### Finding the biaxial strain in the (110) plane that gives NiSi2 (fluorite) the minimum optical phonon frequency we want

The question here is simple: which biaxial strain in the (110) plane gives NiSi2 (fluorite) a minimum optical phonon frequency of 258.7 cm⁻¹, to within 2.0 cm⁻¹? We answer it step by step with optPBE-vdW calculations in VASP. Each calculation has to use one of the settings listed here: 0, +0.75, +1.5 and +2.25 %.

The first run, at 0 %, gives 284.8 cm⁻¹. Our first run sat at one end of the range of settings, and the value it gave was too high. The only way forward is towards the other end, so we try +1.5 % next and obtain 264.3 cm⁻¹. Using a linear estimate based on the last two runs, the target should lie at about +1.91 %. We try +2.25 %, the nearest available setting, which gives 253.2 cm⁻¹. Neither +1.5 % nor +2.25 % gives a result within the tolerance, even though the target of 258.7 cm⁻¹ lies between them and they are adjacent settings. The closest result is 253.2 cm⁻¹, from +2.25 %. If we join the two results with a straight line, the target is reached at about +1.88 %.